Goal: find, among 15 crystals of space group R3m that contain sulfur, one with a minimum direct gap of 0.32 eV (±0.06 eV). Each candidate is calculated in turn with rVV10 in the unnamed plane-wave code.

The volume per atom of every candidate is already known from previous calculations:

| candidate | volume per atom (Å³) |
|---|---|
| Sc2GeTe2S2 | 26.278 |
| ScGeSbS4 | 23.021 |
| GeAs2Te2S2 | 24.821 |
| Sc2GeS4 | 22.172 |
| WTeS | 22.221 |
| InS | 27.236 |
| Ge4SnTe4S | 28.751 |
| Ge4PbTe4S | 29.065 |
| CSO | 20.202 |
| ScInGeS4 | 22.672 |
| SnBiSbS4 | 25.889 |
| WSeS | 19.913 |
| GeSb2S4 | 24.292 |
| MoS2 | 18.459 |
| WS2 | 18.570 |

For crystals of space group R3m that contain sulfur, previous calculations show volume per atom and minimum direct gap mostly moving in opposite directions: a larger volume per atom, a smaller minimum direct gap. The choice follows from that.

First candidate ScInGeS4, result 1.00 eV. Too high. A larger volume per atom should help, so GeAs2Te2S2 (24.821 Å³) comes next and yields 0.43 eV. Linear estimate: the target sits at a volume per atom near 25.236 Å³. Of the remaining candidates, SnBiSbS4 (25.889 Å³) is closest, giving 0.49 eV. The result of SnBiSbS4 moved away from the target, so the volume per atom is only part of the picture. Since the value is too high, the next candidate is InS, whose volume per atom is larger (27.236 Å³). Result: 0.36 eV. It matches 0.32 eV, which ends the search after four runs.